Calculations with HSE06@PBE in GPAW 26.7.0 are carried out at several values of the number of layers until the ionisation energy of SnS2 (CdI2 type) lies within 0.01 eV of 7.28 eV. The calculations start from structures relaxed beforehand with PBE+D3(BJ). Only the settings 1, 2, 3 and 4 layers may be used for the runs.

The initial run is made at 1 layer and gives 7.31 eV. At the extreme setting used first, the value was too high. This leaves only the settings on one side to be tried. The run at 3 layers gives 7.22 eV.

The results at 1 layer and 3 layers lie on either side of the target. A run at the intermediate setting 2 layers gives 7.28 eV. That result lies within the tolerance, and the search is complete.